MgO (rock salt): the biaxial strain in the (111) plane that gives a minimum direct gap of 4.1 eV within 0.1 eV is sought. Each run uses LDA in SIESTA 5.4.2. We can compute at 0, +1.5, +3 and +4.5 %, and at no setting in between.

Run 1: +1.5 %, result 4.5 eV. Above target. One run does not show which way to go, so 0 % is tried next: 4.8 eV. Drawing a line through the last two results gives about +3.5 %. At +3 % the result is 4.1 eV. Close enough to the target of 4.1 eV. Search finished.

For reference, the full sequence of runs is collected in the following table.

| strain (%) | minimum direct gap (eV) |
|---|---|
| 1.5 | 4.5 |
| 0 | 4.8 |
| 3 | 4.1 |